An effective electron mass of 1.47 mₑ, within 0.09 mₑ, is the target. The 14 candidates are crystals that contain vanadium, and each is calculated individually with PBEsol in VASP 6.6.1.

For each candidate, the band gap is available from earlier calculations. The table that follows gives these values.

| candidate | band gap (eV) |
|---|---|
| VZn3N3 (P6_3/mmc) | 0.47 |
| V2AgHO6 (R3) | 1.01 |
| Rb3VO8 (I-42m) | 1.11 |
| V2BiSbO8 (P422) | 0.73 |
| V2Si2O7 (Fd-3m) | 0.58 |
| LiV4BiO12 (P-1) | 1.51 |
| YV2GaO8 (I-4) | 1.83 |
| VGaO4 (P2/c) | 1.50 |
| VInC2 (R3m) | 0.61 |
| LaVN2F2 (Imma) | 1.35 |
| NbVMoO8 (Cm) | 1.01 |
| V2MoO8 (Cmm2) | 0.70 |
| Na3V6N11 (P4bm) | 0.80 |
| Ba3VMnO8 (R3m) | 1.12 |

For crystals that contain vanadium, earlier results link band gap and effective electron mass. Those with a larger band gap mostly have a larger effective electron mass. This relation guides the choice.

V2BiSbO8 is calculated first. The result is 0.78 mₑ. Since the result is too low, Rb3VO8 is chosen next for its larger band gap of 1.11 eV. It yields 3.18 mₑ. A straight line through the last two points indicates a band gap of about 0.84 eV, and Na3V6N11, whose band gap of 0.80 eV is the nearest among the rest, returns 1.41 mₑ. This value is within the tolerance. The search thus ends after three runs with this crystal.